## Finding the pressure that gives Ti (P6/mmm) a target elastic constant C12

The target here is an elastic constant C12 of 83.4 GPa for Ti (P6/mmm), accepted within 3.0 GPa. Runs at different values of the pressure are calculated with PET-OMAD-S in UPET 0.3.1 until one meets it. Calculations are possible at 0, 3, 6 and 12 GPa. Settings in between these values are not covered.

A first run is made at 6 GPa. It gives 99.5 GPa.

This is above the target, and a single run does not show which way to move, so a second run is made at 12 GPa. It gives 115.8 GPa.

The last two results define a straight line that reaches the target at about 0.1 GPa. Since the closest setting available is 0 GPa, the next run uses it and gives 78.2 GPa.

A linear estimate from the last two results places the target near 1.7 GPa. The next run is therefore at 3 GPa, the closest setting available, and it gives 91.1 GPa.

The search ends without a setting inside the tolerance. Between 0 GPa and 3 GPa, two adjacent settings, the result passes through 83.4 GPa, yet neither run is close enough. The nearer one is 0 GPa, giving 78.2 GPa, and a linear estimate puts the target at roughly 1.2 GPa.

For reference, the following table gives each run in sequence, as it was performed.

| pressure (GPa) | C12 (GPa) |
|---|---|
| 6 | 99.5 |
| 12 | 115.8 |
| 0 | 78.2 |
| 3 | 91.1 |